Among 12 crystals of three elements, the question is which has an effective electron mass of 0.21 mₑ, within 0.03 mₑ. To answer it, candidates are calculated in turn with LDA in VASP 6.6.1. Before these calculations, the structures had been relaxed with another method, PBE. The table below lists the minimum direct gap of each candidate, taken from earlier calculations.

```
candidate  structure  minimum direct gap (eV)
InCu7O4         C2/m                     0.69
Zr4HfO10        I4/m                     3.51
Na2SO           P31m                     1.36
Y2SO2          P-3m1                     3.14
ZrHf3O8           P1                     4.19
SiSn3O8         Immm                     1.17
WSnO5           I4mm                     1.96
Si2GeO6         C222                     4.38
MgBe3O4         P3m1                     4.58
Sn3Se2O4          C2                     0.74
AlGaO3           R-3                     3.86
WPbO4       I4_1/amd                     3.63
```

To choose among the candidates, we use what earlier results for crystals of three elements show: a larger minimum direct gap mostly comes with a larger effective electron mass.

1. The first candidate is Zr4HfO10, with an effective electron mass of 0.81 mₑ.
2. The value is too high. A smaller minimum direct gap should help, so Na2SO (1.36 eV) is next. Its result is 0.46 mₑ.
3. Since the result lies above the target, we turn to a crystal with a smaller minimum direct gap. This is InCu7O4, at 0.69 eV, and it gives 0.22 mₑ.

InCu7O4 meets the target with 0.22 mₑ, after three runs.